Determination of the pressure that sets the lattice parameter a of PH20C20S12O4F6 (P-1)

Question: at which pressure does the lattice parameter a of PH20C20S12O4F6 (P-1) reach 5.20 Å, within 0.04 Å? Calculations with r2SCAN+D3(BJ) in the unnamed plane-wave code are used to answer it. The settings at which a run can be performed are 0, 1.5, 3 and 6 GPa, and no intermediate values are available.

A first calculation at 0 GPa gives 5.68 Å.

So far the result is too high. It is known that pressure usually shortens the lattice parameters. The next setting is therefore 3 GPa, and it yields 5.28 Å.

The previous step went the right way but fell short. At 6 GPa, further along, the result is 5.10 Å.

The search stops here without success. 5.20 Å falls between the results for 3 GPa and 6 GPa, which are adjacent settings, and neither comes within the tolerance. The nearest value, 5.28 Å, belongs to 3 GPa. Interpolating linearly gives about 4.3 GPa for the target.

Below, the complete sequence of runs is given as a table, from first to last.

```
pressure (GPa)  a (Å)
0                5.68
3                5.28
6                5.10
```